**Finding the biaxial strain in the (0001) plane that gives CoNiMo2P2 (P-62m) its wanted density**

For CoNiMo2P2 (P-62m), we search for the biaxial strain in the (0001) plane that yields a density of 8.42 g/cm³ within 0.01 g/cm³, running PBE calculations in VASP 6.6.1. We restrict the runs to -1, -0.5, 0, +0.5 and +1 %, and no intermediate settings are computed.

A first run at 0 % returns 8.38 g/cm³. The search now has a value that is too low. Because stretching a crystal usually lowers its density, it turns to -0.5 %, and this run produces 8.42 g/cm³. With this result inside the tolerance, the search concludes.